# Finding the pressure that gives SnS2 (P6_3mc) a chosen density

At what pressure does the density of SnS2 (P6_3mc) reach 4.8 g/cm³, within 0.1 g/cm³? Calculations with r2SCAN+rVV10 in VASP answer this. Runs are possible only at 0, 2, 4, 6 and 8 GPa.

We start at 0 GPa and get 4.4 g/cm³. The result is too low, and pressure raises the density. So 2 GPa is the next setting. It yields 4.6 g/cm³. A straight line through the last two results points to 4.0 GPa. The nearest setting we can use is 4 GPa. It gives 4.8 g/cm³. That is within the tolerance, so no further run is needed. Total: three runs.

The table lists all runs in the order they were made.

| pressure (GPa) | density (g/cm³) |
|---|---|
| 0 | 4.4 |
| 2 | 4.6 |
| 4 | 4.8 |